# Identifying, among crystals that contain cadmium, a crystal with the required maximum zone-centre phonon frequency without LO shift

To identify, among 15 crystals that contain cadmium, a crystal with a maximum zone-centre phonon frequency without LO shift of 393 cm⁻¹ to within 20 cm⁻¹, LDA calculations in CP2K 2026.2 are carried out for one candidate after another.

Earlier calculations give the bulk modulus of each candidate, as listed in the table below.

\begin{tabular}{lr}
\hline
candidate & bulk modulus (GPa) \\
\hline
Cs2CdSnCl6 (P4/mmm) & 34 \\
CdGeAs2 (I-42d) & 65 \\
CdHgTeS (Pmm2) & 54 \\
Cd2HgTe2Se (P3m1) & 48 \\
AlInCdO4 (R3m) & 171 \\
CaCdHg6S8 (P-42m) & 62 \\
ZnCdSe2 (P-4m2) & 30 \\
CdHg2Te2S (P3m1) & 50 \\
CdS (wurtzite) & 64 \\
ZnCdTe2 (R3m) & 49 \\
CdCoSb2S2 (Pm) & 90 \\
Cd2Hg2SeS3 (P3m1) & 62 \\
Cd4TeSeS2 (P3m1) & 56 \\
Mg2ZnCdO4 (P3m1) & 126 \\
Cd2AsCl (P3m1) & 37 \\
\hline
\end{tabular}

In earlier results for crystals that contain cadmium, the bulk moduli and maximum zone-centre phonon frequencies without LO shift have mostly risen together, a higher bulk modulus usually meaning a higher maximum zone-centre phonon frequency without LO shift. The selection follows this pattern.

1. The first candidate is Cd2AsCl, whose maximum zone-centre phonon frequency without LO shift comes out at 229 cm⁻¹.
2. Being too low, the result points towards a higher bulk modulus. The choice falls on CdCoSb2S2 (90 GPa), which gives 307 cm⁻¹.
3. To raise the result, a candidate with a higher bulk modulus is needed, and Mg2ZnCdO4 (126 GPa) is calculated next, giving 630 cm⁻¹.

After three runs, the search ends without a match. The rule that guided it, together with the values obtained, points to a bulk modulus between 90 GPa and 126 GPa for a target of 393 cm⁻¹, but no candidate left untried lies in that range. Of the crystals computed, CdCoSb2S2 came closest, with 307 cm⁻¹.